Mean nearest-neighbour distance of Sn (diamond) as a function of biaxial strain in the (111) plane

Using tblite with GFN1-xTB, runs for Sn (diamond) at different values of biaxial strain in the (111) plane are made until the mean nearest-neighbour distance comes within 0.0010 Å of 2.8253 Å. Of all possible settings, only -1.2, 0, +1.2 and +2.4 % can be used in a run.

A first run is made at 0 % and gives 2.8175 Å. With the value too low and the fact that stretching a crystal usually moves its atoms apart, +2.4 % is the next setting to run. It yields 2.8258 Å. Close enough to 2.8253 Å. Done after two runs. Between the runs, interpolation places the exact target of 2.8253 Å at about +2.26 %.